The aim is to find which of 11 crystals of space group I4_1/amd has a maximum zone-centre phonon frequency without LO shift of 1007 cm⁻¹ within 8 cm⁻¹. Calculations with MACE-MPA-0+D3(BJ) in MACE treat the candidates one after the other. The following table collects the mean nearest-neighbour distance of each candidate as obtained in earlier calculations.

```
candidate  mean nearest-neighbour distance (Å)
InPO4                                     1.66
YAlN2                                     2.04
HfO2                                      2.06
HfTiS4                                    2.28
LiYO2                                     2.25
PaYO4                                     2.31
ScAgO2                                    2.14
TiO2                                      1.95
YGaN2                                     2.06
HfTiSe4                                   2.42
YInN2                                     2.31
```

The choice of candidates follows a trend seen in earlier results for crystals of space group I4_1/amd. In these, a larger mean nearest-neighbour distance usually comes with a lower maximum zone-centre phonon frequency without LO shift.

Our first calculation, for HfTiSe4, gives 296 cm⁻¹.

This is too low, so we turn to a crystal with a smaller mean nearest-neighbour distance: InPO4, with a mean nearest-neighbour distance of 1.66 Å, gives 1001 cm⁻¹.

With this result inside the tolerance, the search identifies this crystal and concludes after two runs.